The search is among 9 crystals that contain tellurium. The target is a Debye temperature of 167.48 K, within 8.00 K. Calculations are made singly, with PBE in SIESTA. The candidates are listed below, with their known mean atomic mass.

| candidate | mean atomic mass (u) |
|---|---|
| ZnCd2Te3 (I-4m2) | 112.17 |
| Ti4TeSe3 (P-6m2) | 69.50 |
| ZnCdTe2 (Pmc2_1) | 108.25 |
| HgCdTe2 (P-4m2) | 142.05 |
| HgCdTe2 (R3m) | 142.05 |
| CdHg4Te5 (I-4m2) | 155.28 |
| Zn4TeSeS2 (P3m1) | 66.53 |
| Mg3TeSeS (Imm2) | 51.92 |
| Li5GaTeN2 (P4/mmm) | 28.89 |

The choice is guided by earlier results for crystals that contain tellurium. In these, a higher mean atomic mass mostly went with a lower Debye temperature.

1. First, HgCdTe2 (R3m) is calculated. The result is 133.28 K.
2. Too low a value is found. Next comes ZnCdTe2, whose mean atomic mass is lower, at 108.25 u. The result is 182.47 K.
3. The target is placed at a mean atomic mass of about 118.55 u by a straight line. The nearest candidate left is ZnCd2Te3, with 112.17 u. It gives 158.38 K.

Among the untried candidates, none has a mean atomic mass between 108.25 u and 112.17 u. This interval is where the wanted crystal is expected, given the results so far and the search rule. The search is therefore ended without a hit. The closest value was 158.38 K, for ZnCd2Te3.